At which biaxial strain in the (0001) plane does the mean nearest-neighbour distance of ScAlO3 (R3c) reach 1.882 Å, within 0.002 Å? Calculations with rigid-ion Morse in LAMMPS answer this. The runs are limited to -1.5, 0, +1.5 and +3 %.

The search begins with a run at 0 %, which gives 1.875 Å. The current value is too low. The next setting follows from physics, because stretching a crystal usually moves its atoms apart. We choose +3 %. It yields 1.898 Å. Drawing a straight line through the last two results gives about +0.9 %. The nearest setting we can use is +1.5 %. There the value is 1.887 Å. The search ends without a match. Settings 0 % and +1.5 % are neighbours, and 1.882 Å falls between their results. Neither lies within the tolerance. Closest is +1.5 %, which gives 1.887 Å. Interpolating between the two results gives about +0.9 %.

All runs described above are listed here in order.

| strain (%) | mean nearest-neighbour distance (Å) |
|---|---|
| 0 | 1.875 |
| 3 | 1.898 |
| 1.5 | 1.887 |